# Tuning the density of ZrTiN2 (C2/m) by strain along [001] under uniaxial stress

This search concerns ZrTiN2 (C2/m): which strain along [001] under uniaxial stress gives a density of 6.68 g/cm³, within 0.01 g/cm³? Each run is a PBEsol calculation in VASP 6.6.1. We can only run the calculations at -4.5, -3, -1.5 and 0 %.

First setting: 0 %. Result: 6.54 g/cm³.
Because stretching a crystal usually lowers its density and the current value is too low, the next setting to try is -1.5 %. This yields 6.59 g/cm³.
A straight line through the last two runs reaches the target at about -4.2 %. The nearest available setting is -4.5 %, which gives 6.68 g/cm³.
This is within the tolerance, so the search ends here.